Which of 12 crystals of space group P3m1 has a minimum optical phonon frequency of 35 cm⁻¹, within 2 cm⁻¹? The minimum optical phonon frequency is calculated for one candidate at a time with PBE in the unnamed plane-wave code.

Before choosing, we collect what is already known. Earlier calculations provide the mean nearest-neighbour distance for each candidate:

```
candidate    mean nearest-neighbour distance (Å)
Si3Ge13                                     2.45
CdSn2Te2Se                                  3.05
Be2CdHgS4                                   2.22
Ge5Sn7                                      2.68
NaCuCl2                                     2.43
GaCuO2                                      1.92
MgHgTeSe                                    2.72
AlIn2Sb3                                    2.78
Ge13Pb3                                     2.55
Mg4SiSn3As8                                 2.52
ZrZnSeC                                     2.19
Mg4SiSn3N8                                  1.96
```

For crystals of space group P3m1, earlier results give a useful rule: when the mean nearest-neighbour distance is larger, the minimum optical phonon frequency is mostly lower. The choice below follows this rule.

Starting with Ge5Sn7, we obtain 26 cm⁻¹.

To raise the result, we choose a smaller mean nearest-neighbour distance. The candidate Ge13Pb3 (2.55 Å) gives 20 cm⁻¹.

Ge13Pb3 gives a result further from the target, although the rule of thumb suggested otherwise. Other factors besides the mean nearest-neighbour distance play a role. The search continues. To raise the result, we choose a smaller mean nearest-neighbour distance. The candidate NaCuCl2 (2.43 Å) gives 22 cm⁻¹.

This is too low, so the next candidate should have a smaller mean nearest-neighbour distance. We take Be2CdHgS4, whose mean nearest-neighbour distance is 2.22 Å. It gives 33 cm⁻¹.

This crystal meets the target of 35 cm⁻¹ within the tolerance. The search ends here, after four runs.